**Finding the strain along [111] under uniaxial stress at which Li3Ga (Fm-3m) reaches a target uniaxial stress**

At which strain along [111] under uniaxial stress does the uniaxial stress of Li3Ga (Fm-3m) reach -0.329 GPa, within 0.060 GPa? I answer this with PBE calculations in VASP. The settings I can compute are limited to -1, -0.5, +0.5 and +1 %.

The first run, at +1 %, gives 0.592 GPa. My current result is too high, and more stretching needs more tensile stress. I therefore chose -0.5 % and obtained -0.317 GPa. This result lies within the tolerance of the target, and I stop after two runs.